## Finding the share of Na replaced by Li that gives NaH (rock salt) a chosen volume per atom

For NaH (rock salt), we need the share of Na replaced by Li at which its volume per atom comes to 11.56 Å³ within 0.30 Å³. We find it with PBE runs in Quantum ESPRESSO 7.5. Runs can only be done at 0, 25, 50, 75 and 100 %.

First, at 0 %: 14.14 Å³. Starting from an extreme setting left just one direction open once the first value proved too high. Next in line is 50 %, which yields 11.39 Å³.

Since this falls within the tolerance, no further run is needed. An interpolation between runs gives about 46.9 % for exactly 11.56 Å³.